Using PBE in PySCF 2.15.1, the electron affinity is calculated for one candidate after another, in order to find which of 10 films with (11-20) faces reaches 1.568 eV within 0.050 eV. Before these calculations, the structures were relaxed with PBEsol.

The values of band gap from earlier calculations are collected in the following table.

```
candidate         crystal structure                    film  band gap (eV)
In5As4P(11-20)                  R3m                   4.3 Å          1.604
ZnCdHgSe3(11-20)               P3m1                   6.3 Å          1.339
SnPbSe2(11-20)                 R-3m                   8.5 Å          0.825
HgSe(11-20)                wurtzite                   6.5 Å          1.099
K2BrCl(11-20)                  R-3m                   9.0 Å          4.103
AlInAs2(11-20)                  R3m                   4.2 Å          1.747
Cd2PCl(11-20)                  P3m1                   6.5 Å          1.271
Cd2TeS(11-20)                     –  8 Å, Te at the surface          2.017
Al2CO(11-20)                  P-6m2                   3.5 Å          2.451
BiSbTe(11-20)                  P3m1                   6.6 Å          0.316
```

Among films with (11-20) faces, the electron affinity has in earlier results mostly fallen as the band gap rises, and the search is guided accordingly. For Cd2TeS(11-20), the first candidate, the calculation gives 3.558 eV. Since the value is too high, a candidate with a larger band gap is chosen, namely K2BrCl(11-20) (4.103 eV). The calculation gives 1.548 eV. At 1.548 eV, the result for K2BrCl(11-20) meets the target of 1.568 eV, and the search is complete after two runs.